Exercise: matching an electron affinity within a set of films that contain aluminium

Among 14 films that contain aluminium, we search for one with an electron affinity of 4.78 eV within 0.05 eV, calculating each candidate separately with PBEsol in CP2K. The crystal structures used here had previously been relaxed with r2SCAN.

For each candidate, the band gap from earlier calculations is listed here.

| candidate | crystal structure | film | band gap (eV) |
|---|---|---|---|
| AlGa2InP4(010) | Cm | 5.9 Å | 1.2 |
| AlGaIn3P5(11-20) | R3m | 6.1 Å | 0.6 |
| AlGa4Sb2As3(11-20) | R3m | 4.1 Å | 1.4 |
| Al2In3As3P2(010) | Cm | 8.3 Å | 1.3 |
| LaAlO3(11-20) | R-3c | 5.4 Å | 3.7 |
| AlGa2In2P5(010) | Cm | 7.9 Å | 1.3 |
| Al4GaSb2As3(11-20) | R3m | 8.3 Å | 0.8 |
| Al2Se3(010) | Cc | 13.4 Å | 1.8 |
| Al2InSb3(100) | I-4m2 | 4.4 Å | 1.2 |
| Al4GaSb5(100) | Imm2 | 4.4 Å | 1.4 |
| AlAs(110) | zinc blende | 4.0 Å | 1.9 |
| AlGaAsN(11-20) | R3m | 5.4 Å | 0.3 |
| Al3SbPN(010) | Cm | 3.6 Å | 1.7 |
| Al2SbAs(11-20) | P3m1 | 8.4 Å | 1.3 |

Here we rely on earlier results for films that contain aluminium, in which a larger band gap mostly goes together with a smaller electron affinity.

The first candidate is Al3SbPN(010), whose electron affinity comes out as 3.87 eV. As the value falls short of the target, the next candidate should have a smaller band gap. This is AlGaIn3P5(11-20), at 0.6 eV, which gives 4.79 eV. Since this crystal meets the target, the search is complete after two runs.